The volume per atom of Ti3GeO8 (C2) should come to 22.402 Å³, within 0.050 Å³. The question is which strain along [100] under uniaxial stress achieves this. Runs with PBEsol in VASP are used to find out. Settings are fixed in advance. They are -3.6, -2.4, -1.2 and 0 %, and runs are possible at these only.

A first calculation at 0 % gives 23.123 Å³. So far the result is too high. Since stretching a crystal usually gives it more volume, the search moves to -1.2 %. That run gives 22.755 Å³. The last two runs define a straight line. It meets the target near -2.4 %. The run is made at -2.4 %, the nearest setting, and gives 22.422 Å³. The result meets the target of 22.402 Å³ within the tolerance. The search stops after three runs.

The following table gathers every run from the text. Each appears in the order it was made.

| strain (%) | volume per atom (Å³) |
|---|---|
| 0 | 23.123 |
| -1.2 | 22.755 |
| -2.4 | 22.422 |